**Screening crystals of four elements for a target density of states near the Fermi level**

Which of 16 crystals of four elements has a density of states near the Fermi level of 0.391 states/eV per atom, within 0.030 states/eV per atom? We calculated the density of states near the Fermi level with PBE in Quantum ESPRESSO 7.5, one candidate at a time. The structures entering these calculations had been optimized with PBEsol.

The following table gives the known mean atomic mass of each candidate.

<table>
<tr><th>candidate</th><th>mean atomic mass (u)</th></tr>
<tr><td>TaAlCoNi (P4mm)</td><td>81</td></tr>
<tr><td>HfTiCuBi3 (Pmm2)</td><td>153</td></tr>
<tr><td>MnFeCoNi (P4mm)</td><td>57</td></tr>
<tr><td>MnCoPdPt5 (Pmm2)</td><td>149</td></tr>
<tr><td>HfTiNbN3 (Imm2)</td><td>60</td></tr>
<tr><td>TaRuCN (P3m1)</td><td>77</td></tr>
<tr><td>BaLaFe2O6 (Fm-3m)</td><td>48</td></tr>
<tr><td>ZrHfTi2N4 (Pmm2)</td><td>53</td></tr>
<tr><td>TiCo3Ru3Mo (P-4m2)</td><td>78</td></tr>
<tr><td>ZrHf2TiN4 (P2/m)</td><td>69</td></tr>
<tr><td>SrFePbBi (I4/mmm)</td><td>140</td></tr>
<tr><td>SrRu2PbO6 (Imm2)</td><td>59</td></tr>
<tr><td>Ta4CoRuMo2 (R-3m)</td><td>134</td></tr>
<tr><td>TiWCN (P3m1)</td><td>64</td></tr>
<tr><td>Ba2TiMoO6 (P4/mmm)</td><td>51</td></tr>
<tr><td>Ni3PdSi2Ge2 (Pm)</td><td>60</td></tr>
</table>

Among crystals of four elements, a higher mean atomic mass has mostly been found together with a higher density of states near the Fermi level in earlier results, and the selection of candidates was guided accordingly. The search started with Ta4CoRuMo2, whose density of states near the Fermi level comes out as 0.478 states/eV per atom. To lower the result, we selected a crystal with a lower mean atomic mass: TaAlCoNi, at 81 u. Its calculation yields 0.643 states/eV per atom. The result for TaAlCoNi runs counter to the rule of thumb, and the mean atomic mass therefore cannot be the only consideration. As the result exceeds the target, we turned to a crystal with a lower mean atomic mass, namely Ba2TiMoO6 (51 u), which yields 0.260 states/eV per atom. The value lies below the target. The next candidate, TiWCN, has a higher mean atomic mass of 64 u and gives 0.318 states/eV per atom. A straight line through the two most recent results meets the target at a mean atomic mass near 80 u. The nearest remaining candidate, TiCo3Ru3Mo with 78 u, gives 1.022 states/eV per atom. Fitting a straight line to the last two points, the target corresponds to a mean atomic mass near 65 u. ZrHf2TiN4, at 69 u, is the nearest candidate left and yields 0.377 states/eV per atom. The result lies within the tolerance, and this crystal is therefore the one sought.